# Tuning the density of Hf4WSi5 (R-3m) through the pressure

The task was to set the pressure so that Hf4WSi5 (R-3m) had a density of 10.09 g/cm³, within 0.04 g/cm³. Calculations with PBEsol in VASP answered it. The answer had to come from runs at 0, 3, 6, 9 and 12 GPa. Those were the only settings allowed.

At 0 GPa, the first run gave 9.62 g/cm³. So far the result was too low. It is known that pressure raises the density. That pointed to 3 GPa as the next setting. The run gave 9.82 g/cm³. We drew a straight line through the last two results. It hit the target near 7.0 GPa. We ran the closest setting, 6 GPa, and got 10.01 g/cm³. Still short of the target, but in the right direction. We continued to 9 GPa, which gave 10.19 g/cm³. The target of 10.09 g/cm³ fell between the results for 6 GPa and 9 GPa. These were neighbours among the settings. Neither came within the tolerance. The search found no setting. The nearest result was 10.01 g/cm³, for 6 GPa. A linear estimate put the target at about 7.3 GPa.